# Search over shear strain ε_xy for a target shortest interatomic distance of W (bcc)

We search for the shear strain ε_xy that brings the shortest interatomic distance of W (bcc) to 2.704 Å ± 0.002 Å, using LDA in the unnamed code. No settings other than 0, +0.29, +0.57, +0.86, +1.14, +1.43, +1.71 and +2 % can be run.

The first run, at 0 %, gives 2.715 Å.

Too high a value from the first run, made at the outermost setting, leaves one side to search. Running +0.86 % next yields 2.700 Å.

The last two runs, joined by a straight line, point to about +0.63 %. At +0.57 %, the nearest setting available, the result is 2.705 Å.

The tolerance is met, and the search concludes.